We want to find, among 11 crystals that contain magnesium, one with a minimum direct gap of 2.52 eV, give or take 0.10 eV. I calculate the minimum direct gap with GLLB-SC in GPAW 26.7.0 for one candidate after the other. These values were computed on structures that had already been relaxed with HSE06.

We already know the mean atomic mass of all the candidates. They are listed here:

| candidate | structure | mean atomic mass (u) |
|---|---|---|
| Mg5TeSe4 | I4/m | 57 |
| Mg2ZnCdTe4 | Cm | 92 |
| MgSiO3 | R-3 | 20 |
| Mg3CdTe4 | P-43m | 87 |
| MgBe3Ge4P8 | C2 | 37 |
| MgSnO3 | cubic perovskite | 38 |
| MgGeAs2 | I-42d | 62 |
| Mg2Si | antifluorite | 26 |
| Mg3BeTe4 | P-43m | 74 |
| MgPb2SeS2 | P-3m1 | 97 |
| MgSe | wurtzite | 52 |

For crystals that contain magnesium, earlier results suggest that the mean atomic mass and the minimum direct gap mostly move in opposite directions: a higher mean atomic mass tends to mean a smaller minimum direct gap. I chose the candidates with this in mind.

I started with MgSiO3, which gave 10.10 eV. The result lies above the target. The next candidate was MgPb2SeS2, with a higher mean atomic mass of 97 u, and it gave 1.55 eV. Drawing a straight line through the last two results, the target should lie near a mean atomic mass of 88 u. The closest remaining candidate is Mg3CdTe4 (87 u), which gave 3.21 eV. A straight line through the last two results puts the target at a mean atomic mass of about 91 u. Of the candidates left, Mg2ZnCdTe4 comes nearest, at 92 u, and it gave 2.45 eV. That matches the target of 2.52 eV within the tolerance, so this is the crystal I was looking for. It took four runs to find it.